Using VASP 6.6.1 with PBEsol, runs for LaGa2Rh3 (P6/mmm) at different values of biaxial strain in the (0001) plane are made until the mean nearest-neighbour distance comes within 0.0006 Å of 2.6204 Å. We can run at -2, -1, 0, +1 and +2 %, with nothing in between.

A first run is made at 0 % and gives 2.6175 Å. Because stretching a crystal usually moves its atoms apart, a value that is too low means stepping toward +1 %. Result: 2.6202 Å. That is within tolerance, so the search stops here.